Finding the biaxial strain in the (10-10) plane at which AlGa2N3 (P3m1) reaches a target density

At what biaxial strain in the (10-10) plane is the density of AlGa2N3 (P3m1) 4.90 g/cm³, to within 0.01 g/cm³? We find out with PBE calculations in VASP. Runs are possible only at -1.2, 0, +1.2 and +2.4 %.

The first run, at 0 %, gives 5.07 g/cm³. With the value too high, the search turns to +1.2 %, because stretching a crystal usually lowers its density. The run gives 4.98 g/cm³. A linear estimate places the target at about +2.3 %. Since +2.4 % is the nearest available setting, the next run uses it and gives 4.90 g/cm³. The value falls within the tolerance. No further run is needed.